I searched for the biaxial strain in the (001) plane that gave ScAl2InO6 (P2_1/c) a band gap of 2.93 eV within 0.01 eV, calculating each setting with r2SCAN in the unnamed code. The calculations could only be run at -1, -0.5, 0, +0.5 and +1 %.

My first run was at +0.5 %. It gave 2.71 eV. The result fell short of the target, and I did not yet know which way to go, so I ran -0.5 % next to find out. It gave 2.86 eV. The last two runs, joined by a straight line, pointed to about -0.97 %. The closest setting I could use was -1 %, and it gave 2.93 eV. That matched the target of 2.93 eV within the tolerance, so I stopped.